### Matching a wanted effective hole mass among crystals that contain germanium

Which of 8 crystals that contain germanium has an effective hole mass of 1.3 mₑ, within 0.1 mₑ? To answer this, the candidates are calculated one at a time with r2SCAN in VASP 6.6.1. All structures had first been relaxed with PBE.

The table below lists the minimum direct gap of each candidate. These values come from earlier calculations.

| candidate | structure | minimum direct gap (eV) |
|---|---|---|
| Zn4SiGeSn2N8 | P1 | 1.50 |
| SiGeSn2O8 | Pm | 1.83 |
| GePb4Te2Se3 | Cm | 0.67 |
| Si5Ge7 | P3m1 | 0.84 |
| BaMoGeO6 | P312 | 1.99 |
| Ge2CO6 | C2 | 4.06 |
| ZrHfSiGeO8 | I-4 | 4.75 |
| Mg2GeSnO6 | R3 | 3.03 |

Earlier work on crystals that contain germanium gives a rule. A larger minimum direct gap mostly means a larger effective hole mass. The search follows this rule.

1. The search starts with Si5Ge7. It gives 0.1 mₑ.
2. Since this is too low, BaMoGeO6 is chosen next. Its minimum direct gap, 1.99 eV, is larger. It gives 2.7 mₑ.
3. By a linear estimate, the target needs a minimum direct gap of about 1.37 eV. Among the remaining crystals, Zn4SiGeSn2N8 is closest (1.50 eV). It gives 0.5 mₑ.
4. A linear estimate from the last two results places the target near a minimum direct gap of 1.68 eV. The closest remaining candidate is SiGeSn2O8 (1.83 eV). It gives 1.6 mₑ.

The search ended without a match. From the results so far and the search rule, the wanted crystal should have a minimum direct gap between 1.50 eV and 1.83 eV. None of the untried candidates lies in that range. The closest result was that of SiGeSn2O8, with 1.6 mₑ.